## In-plane stress of LaLuAl2O6 (R32) as a function of biaxial strain in the (0001) plane

Calculations with r2SCAN in VASP are used to find the biaxial strain in the (0001) plane at which the in-plane stress of LaLuAl2O6 (R32) comes to 8.8 GPa, allowing a deviation of 1.0 GPa. Only the settings -2.4, -1.2, +1.2 and +2.4 % are accessible to calculation.

At +1.2 %, the starting point, the result is 5.8 GPa.

The value obtained so far is too low. Since more stretching needs more tensile stress, the next run is made at +2.4 %, which gives 11.1 GPa. The target of 8.8 GPa lies between the results for the neighbouring settings +1.2 % and +2.4 %, but neither result is within the tolerance. The closer of the two is +2.4 %, with 11.1 GPa. A straight line between the two results reaches the target at about +1.9 %.